## A target volume per atom among crystals of space group P3m1 that contain antimony

Among 9 crystals of space group P3m1 that contain antimony, which one has a volume per atom of 31.9 Å³, within 0.4 Å³? We calculate the volume per atom one candidate at a time with PET-OMat-S in UPET 0.3.1. We already know the mean atomic mass of all the candidates:

| candidate | mean atomic mass (u) |
|---|---|
| Ga2SbAs | 84.03 |
| Ga2SbP | 73.05 |
| AlGa2SbN2 | 52.70 |
| SrMgCdBiSb | 111.02 |
| AlGa3SbAs3 | 72.83 |
| Al2SbAs | 62.66 |
| Ga4In2SbAs5 | 83.74 |
| Ga5SbP6 | 54.68 |
| In2SbAs | 106.58 |

So, going by earlier results for crystals of space group P3m1 that contain antimony, a higher mean atomic mass mostly means a larger volume per atom, and that is how the candidate is chosen. The first calculation is for AlGa3SbAs3, and the result is 25.4 Å³. We're below the target, so we pick SrMgCdBiSb, whose mean atomic mass of 111.02 u is higher. That gives 32.0 Å³. That matches the target of 31.9 Å³, so this is the crystal the search was after.